Here the goal is a volume per atom of 20.074 Å³ for TiReSe4 (P-6m2), to within 0.040 Å³, by adjusting the pressure. I did the calculations with PBE+D3(BJ) in VASP. Keep in mind that I can only compute at 0, 0.5, 1, 1.5 and 2 GPa.

At 2 GPa the first calculation gives 19.505 Å³. So far the value is too low. We know that pressure lowers the volume per atom, so the next setting I tried was 1.5 GPa. It gave 19.677 Å³.

A straight line through the last two runs reaches the target at about 0.35 GPa. The nearest setting I can use is 0.5 GPa, which gives 20.054 Å³. Since this is within the tolerance, I ended the search here.